Which of 13 gallium vacancies has a defect formation energy of 1.617 eV, within 0.300 eV? We calculate the defect formation energy with SevenNet-l3i5+D3(BJ) in SevenNet, one candidate at a time. Earlier calculations provide the outward shift of the neighbours of all candidates, listed here.

| candidate | crystal structure | defect | mean outward shift of neighbours (Å) |
|---|---|---|---|
| Ga5InP6 | Cm | Ga vacancy (site 4 of 5), cell of 23 atoms | -0.30 |
| Ga4TeSeS2 | P3m1 | Ga vacancy (site 3 of 4), cell of 31 atoms | -0.11 |
| MgGa2O4 | spinel | Ga vacancy, cell of 27 atoms | 0.20 |
| GaAs | zinc blende | Ga vacancy, cell of 31 atoms | -0.31 |
| GaInSe2 | P-3m1 | Ga vacancy, cell of 31 atoms | -0.58 |
| GaS | P6_3/mmc | Ga vacancy, cell of 31 atoms | -0.11 |
| Ga2In2SeS3 | P3m1 | Ga vacancy (site 2 of 2), cell of 31 atoms | -0.54 |
| AlGaInN3 | P3m1 | Ga vacancy (site 1 of 2), cell of 35 atoms | 0.27 |
| Ga2In2Se3S | P3m1 | Ga vacancy (next to 1 Ga and 3 Se), cell of 31 atoms | 0.05 |
| GaAlP2 | P-4m2 | Ga vacancy, cell of 31 atoms | -0.25 |
| AlGa6As7 | R3m | Ga vacancy (site 2 of 6), cell of 41 atoms | -0.30 |
| AlGaO3 | R-3 | Ga vacancy, cell of 39 atoms | 0.11 |
| GaIn3Se4 | P3m1 | Ga vacancy, cell of 31 atoms | -0.56 |

Earlier results for gallium vacancies show that those with a larger outward shift of the neighbours mostly have a higher defect formation energy, and we use this to guide the choice.

First, the Ga vacancy in MgGa2O4 is calculated, with a result of 9.154 eV. Since the result is above the target, the next candidate should have a smaller outward shift of the neighbours. We choose the Ga vacancy in GaIn3Se4 (-0.56 Å), which gives 1.484 eV. That is within the tolerance, so the search ends with this crystal.